I have 8 crystals that contain chlorine to choose from, and I want one with a volume per atom of 21.479 Å³ within 0.500 Å³. I compute the volume per atom for one candidate at a time, with revPBE+D3(BJ) in Quantum ESPRESSO 7.5.

Here is the mean atomic mass of every candidate, known in advance.

```
candidate  structure  mean atomic mass (u)
NaLiCl2       P4/mmm                 25.21
ZnCl2       P4_2/nmc                 45.43
K3Ca2Cl7      I4/mmm                 37.13
CdCl2       P4_2/nmc                 61.10
LiCl       rock salt                 21.20
Rb3Ca2Cl7     I4/mmm                 48.73
NaCl       rock salt                 29.22
LiAlCl4        P-4m2                 29.29
```

Among crystals that contain chlorine, earlier results show that a higher mean atomic mass mostly goes with a larger volume per atom. I let this guide which candidate to try.

Starting with K3Ca2Cl7, I get 31.201 Å³ for the volume per atom. Above target, so the next candidate is NaLiCl2, with a lower mean atomic mass of 25.21 u. It gives 18.993 Å³. From a linear estimate over the last two runs, the mean atomic mass should be about 27.64 u. The closest remaining candidate is NaCl at 29.22 u, which gives 21.723 Å³. This crystal meets the target of 21.479 Å³, and I stopped the search here.